### A search among crystals with the zinc-blende structure for a given electronic permittivity

Which of 12 crystals with the zinc-blende structure has an electronic permittivity of 9.3, within 0.2? The electronic permittivity is calculated for one candidate at a time, with PBE+D3(BJ) in VASP. The table below shows the band gap for each candidate. The values come from earlier calculations.

| candidate | band gap (eV) |
|---|---|
| GaP | 1.6 |
| BeSe | 2.6 |
| BP | 1.2 |
| BSb | 0.7 |
| AgI | 1.3 |
| MgSe | 2.7 |
| SiC | 1.4 |
| GeC | 1.6 |
| AlSb | 1.2 |
| AlAs | 1.4 |
| ZnSe | 1.3 |
| GaN | 1.7 |

We choose candidates using a trend in earlier results for crystals with the zinc-blende structure. In these, the electronic permittivity is mostly lower when the band gap is larger. First, GaN is calculated. The result is 6.1. This is too low, so the next candidate has a smaller band gap: BSb, with 0.7 eV. It gives 11.2. Since the value is too high, we move to a larger band gap. The candidate is BP (1.2 eV), which gives 9.2. This crystal is the one we looked for. The search ends here.